This search varies the strain along [11-20] under uniaxial stress for GaPO4 (P3_121). The target is a volume per atom of 13.47 Å³, give or take 0.01 Å³. The calculations use PBE in VASP 6.6.1. Calculations can be done for -1.5, -1, -0.5 and 0 % and for no other setting.

A run at 0 % comes first. It gives 13.59 Å³. The current value is too high. The next setting follows from physics, because stretching a crystal usually gives it more volume. We choose -0.5 %. It yields 13.55 Å³. Drawing a straight line through the last two results gives about -1.50 %. The nearest setting we can use is -1.5 %. There the value is 13.47 Å³. This is close enough to the target of 13.47 Å³. The search is complete.